This search looks among 14 crystals of three elements for one whose bulk modulus is 86 GPa within 3 GPa, calculating candidates one by one with rVV10 in the unnamed code.

Earlier calculations provide the volume per atom for every candidate, as summarised below.

| candidate | structure | volume per atom (Å³) |
|---|---|---|
| Al4BiSb3 | I4mm | 28.60 |
| AlBP2 | P-4m2 | 16.20 |
| NbWTe4 | P-6m2 | 27.37 |
| GeSb2S4 | R3m | 24.29 |
| PtSeO | P3m1 | 15.78 |
| MoTeSe | P6_3mc | 23.78 |
| ZnMoO4 | C2/c | 12.32 |
| GeSnTe | P2_1/m | 33.24 |
| In2SiS3 | P-1 | 26.18 |
| Ge3SnI8 | R-3m | 38.04 |
| PtSn3S8 | P-3m1 | 22.40 |
| VCrTe4 | P-3m1 | 26.60 |
| BiSb3Te6 | Pm | 34.70 |
| As3PTe6 | Cm | 29.39 |

The choice of candidates was guided by earlier results for crystals of three elements, in which a larger volume per atom mostly came with a lower bulk modulus. The search starts with VCrTe4, for which the bulk modulus is 39 GPa. With the result too low, the search moves to PtSeO, whose volume per atom of 15.78 Å³ is smaller, and obtains 86 GPa. That places it within the tolerance, and the search concludes after two runs.